The share of Br replaced by I at which the density of BeBr2 (Ibam) attains 4.15 g/cm³, within 0.04 g/cm³, was located by means of PBE+D3(BJ) calculations in the unnamed plane-wave code. Runs are available at 0, 25, 50, 75 and 100 % and at no other settings.

The first run was performed at 100 % and gave 4.38 g/cm³. An extreme setting was used for the first run, and its value exceeded the target. The remaining candidates therefore all lay to one side of it. Moving to 75 % gave 4.14 g/cm³. With this value inside the tolerance, the search was concluded. Interpolating the results, a value of exactly 4.15 g/cm³ would be expected at approximately 76.0 %.